Exercise: at which strain along a shortest lattice vector under uniaxial stress does the minimum direct gap of AlSe (single layer) reach 3.036 eV, within 0.010 eV? We answer this with calculations using r2SCAN in GPAW 26.7.0. Calculations are available only at -0.75, 0, +0.75 and +1.5 %.

We start at -0.75 %. The result is 3.141 eV. Since the first run sits at the end of the range and gives a value that is too high, only one direction is open. We try +0.75 %. This gives 2.942 eV. The last two runs define a straight line. On it, the target lies at roughly +0.04 %. The closest setting we can use is 0 %, which gives 3.039 eV. The result lies within the tolerance. We are done after three runs.